The search covers 13 crystals of space group Cmc2_1. The target is a density of 5.721 g/cm³ with a tolerance of 0.300 g/cm³, and each candidate is calculated singly with SevenNet-0 in SevenNet 0.13.0. The table below lists the candidates together with their mean atomic mass, which is already known.

| candidate | mean atomic mass (u) |
|---|---|
| Zn2GaNO2 | 41.08 |
| La3AlO6 | 53.97 |
| TiSiO4 | 23.32 |
| Mg2SbN3 | 35.40 |
| Zn2CdS3 | 56.56 |
| Co3Rh | 69.93 |
| Si2N2O | 20.04 |
| Co3Ru | 69.47 |
| LaTaO4 | 63.98 |
| K2PbO3 | 55.57 |
| SrMgF4 | 31.32 |
| Ag2CS3 | 53.99 |
| WP2 | 81.93 |

Earlier work on crystals of space group Cmc2_1 links the mean atomic mass to the density. Where the mean atomic mass is higher, the density is mostly higher as well. This guides the selection.

For the first candidate, SrMgF4, the density is 3.734 g/cm³.

This result is too low. A crystal with a higher mean atomic mass is taken next. This is Zn2GaNO2, with a mean atomic mass of 41.08 u, and it gives 5.574 g/cm³.

This crystal is therefore the one sought, and the search ends.